A search of crystals that contain oxygen for a specified refractive index at 589 nm with excitons

The task was to identify which of 9 crystals that contain oxygen has a refractive index at 589 nm with excitons of 2.43 within 0.02. The refractive index at 589 nm with excitons was computed successively for individual candidates with HSE06+BSE in VASP. Structural relaxation had been carried out beforehand using r2SCAN. The known values of the mean atomic mass for the candidates are given in the following table.

| candidate | structure | mean atomic mass (u) |
|---|---|---|
| NbInO4 | C2/m | 45.3 |
| SiGe3N4O2 | P1 | 33.4 |
| MgGeO3 | R-3 | 29.0 |
| Mg3ZnO4 | Cmmm | 25.3 |
| ZrO2 | fluorite | 41.1 |
| SrGa2Ge2O8 | P-3 | 38.5 |
| BeO | P4_2/mnm | 12.5 |
| YNbO4 | C2/m | 41.0 |
| ZrO2 | I4_1/amd | 41.1 |

Among crystals that contain oxygen, a higher mean atomic mass has mostly been found together with a higher refractive index at 589 nm with excitons in earlier results, and the selection of candidates was guided accordingly.

The first candidate, SiGe3N4O2, gives a refractive index at 589 nm with excitons of 2.05.

Since the result is too low, ZrO2 (fluorite), whose mean atomic mass is higher at 41.1 u, was calculated next, giving 2.44.

This crystal thus satisfies the target of 2.43 within the tolerance and is the one sought.